# A search among point defects in crystals that contain sulfur for a prescribed change in volume per atom

Which of 13 point defects in crystals that contain sulfur has a change in volume per atom of 6.0 % (tolerance 0.6 %)? Candidates are evaluated sequentially with MS2 in GPAW 26.7.0. Earlier calculations give the distance to the site's neighbours of each candidate:

| candidate | crystal structure | defect | mean distance to neighbours (Å) |
|---|---|---|---|
| Co2CuS4 | spinel | 12.5% P | 2.27 |
| SnS2 | Fd-3m | 25% Cu | 2.40 |
| ZnS | P6_3mc | 25% In | 2.66 |
| In2SeS2 | C2 | 25% Br | 3.06 |
| Cd4Te2SeS | Pmm2 | 25% Ag | 2.66 |
| Zn3Cd3SeS5 | P3m1 | Bi-doped, cell of 36 atoms | 2.77 |
| LiNbS2 | P6_3/mmc | 25% Br | 2.80 |
| Zn4CdSe2S3 | R3m | Br-doped, cell of 30 atoms | 2.68 |
| Zn4SeS3 | Pm | 25% In | 2.64 |
| SnPb3S4 | P4/mmm | 25% Bi | 3.05 |
| Cd4SeS3 | P3m1 | 25% In | 2.60 |
| NbSnS2 | P6_3/mmc | 25% O | 2.21 |
| TaCu3S4 | P-43m | Cd-doped, cell of 32 atoms | 2.58 |

Earlier results for point defects in crystals that contain sulfur show that a larger distance to the site's neighbours mostly accompanies a larger change in volume per atom. This trend guides the choice of candidates.

1. The first calculation, for Cd-doped TaCu3S4, yields 2.6 %.
2. The result is too low. Next is a crystal with a larger distance to the site's neighbours: Bi-doped Zn3Cd3SeS5, with 2.77 Å. It gives 1.9 %.
3. For Bi-doped Zn3Cd3SeS5, the deviation from the target increased against expectation. Distance to the site's neighbours alone does not determine the outcome. Being too low, this calls for a candidate with a distance to the site's neighbours that is larger. In2SeS2 with 25% Br, at 3.06 Å, gives 9.2 %.
4. This is above the target, so the next candidate has a smaller distance to the site's neighbours: LiNbS2 with 25% Br, with a distance to the site's neighbours of 2.80 Å. It gives 5.3 %.
5. The value falls short of the target. SnPb3S4 with 25% Bi, whose distance to the site's neighbours is larger at 3.05 Å, is calculated next. It gives 6.2 %.

This is the crystal that was sought, and the search ends.